At which pressure does the minimum optical phonon frequency of Ba2TiNbO6 (P4/mmm) reach 108.11 cm⁻¹, within 0.50 cm⁻¹? We answered this with calculations using PBEsol in the unnamed code. The available runs are restricted to 0, 2.5, 5, 7.5 and 10 GPa, and intermediate settings were not computed.

The first run, at 0 GPa, gives 98.22 cm⁻¹. With the first run at an extreme setting giving too low a value, there was only one way to go, and 2.5 GPa was run next, giving 101.30 cm⁻¹.

A linear estimate from the last two runs points to about 8.0 GPa. We used 7.5 GPa, as near to this as possible, and found 106.92 cm⁻¹. Since the value moved toward the target without reaching it, we went on to 10 GPa, which yields 109.50 cm⁻¹. Between the neighbouring settings 7.5 GPa and 10 GPa the result crosses the target of 108.11 cm⁻¹, but neither lies within the tolerance, so no available setting fits. Of the two, 7.5 GPa comes closest with 106.92 cm⁻¹, and a linear estimate puts the target at about 8.7 GPa.